At what strain along [001] under uniaxial stress does the minimum direct gap of SiGe3O8 (C2/m) reach 2.217 eV, to within 0.006 eV? This question is addressed here by calculations with rev-vdW-DF2 in VASP 6.6.1. The set of settings at which calculations were possible is limited to -2.4, -1.6, -0.8 and 0 %.

The starting point is 0 %, for which the calculation returns 2.099 eV. A value that is too low at an extreme setting leaves only one direction open. Accordingly, -0.8 % was examined next, and it gave 2.125 eV. The value approached the target without reaching it, so the setting is taken further, to -2.4 %, where the result is 2.219 eV. Since this agrees with the target of 2.217 eV to within the tolerance, the search concludes after three runs. An interpolation between the runs places the exact value of 2.217 eV at approximately -2.366 %.